## Locating the biaxial strain in the (001) plane at which ZnCdSe2 (P-4m2) reached the desired density

Calculations with r2SCAN in VASP were made to find at which biaxial strain in the (001) plane the density of ZnCdSe2 (P-4m2) would come to 5.394 g/cm³, with a tolerance of 0.005 g/cm³. Calculations could be performed at 0, +1, +2 and +3 %, and at these settings alone.

A first run was made at 0 %. It gave 5.431 g/cm³.

So far the result had been too high. It is known that stretching a crystal usually lowers its density. The search therefore moved to +1 %, and this gave 5.397 g/cm³.

The result was therefore close enough to the target of 5.394 g/cm³, and no further runs were made.